### Selecting from crystals of four elements by Debye temperature

The target is a Debye temperature of 475.99 K, within 10.00 K. The candidates are 13 crystals of four elements. Each is calculated in turn with MACE-MPA-0 in MACE 0.3.16.

Below, each candidate appears with its known mean atomic mass.

```
candidate   structure  mean atomic mass (u)
Cd4TeSeS2        C2/m                  90.0
Al2Ag2SO3          C2                  43.7
CaRu2PbO6        Imm2                  54.5
TiTaAl3Co        Amm2                  61.4
Mg2Zn3Se4S        R3m                  59.3
HfTi2WO8         Imm2                  48.8
ZrNi3Si3Ge         Pm                  53.0
ZrCoSi2Ge2        R3m                  58.6
Ca2CuAsO4      P4/mmm                  35.3
LaYAu2O4        P-3m1                  85.7
Li4C2SO5           C2                  13.7
Cd4B3SbO10         Cm                  42.4
AlGaCu2O4        C2/m                  36.0
```

Among crystals of four elements, a higher mean atomic mass mostly goes with a lower Debye temperature. Earlier results show this. We use it to pick the next candidate.

First candidate: CaRu2PbO6, with a Debye temperature of 358.56 K.

Too low. The next candidate needs a lower mean atomic mass. We take Ca2CuAsO4, at 35.3 u. The result is 441.84 K.

This is too low. So a crystal with a lower mean atomic mass comes next. That is Li4C2SO5, with a mean atomic mass of 13.7 u. It gives 478.28 K.

This crystal meets the target of 475.99 K. The search stops here.